The aim is to find the share of Ba replaced by Sr at which Ba3Zr2SnO9 (Cmmm) has a lattice parameter c of 4.180 Å, to within 0.002 Å. Runs are made with rigid-ion Morse in LAMMPS. Possible runs are restricted to the settings 0, 33.3, 66.7 and 100 %.

We start at 100 % and obtain 4.138 Å.

First run: extreme setting, value too low. Only the settings on one side remain, so 33.3 % comes next. Result: 4.166 Å.

The direction was right but the step too small. A run at 0 % gives 4.181 Å.

The result falls within the tolerance. No further runs are needed.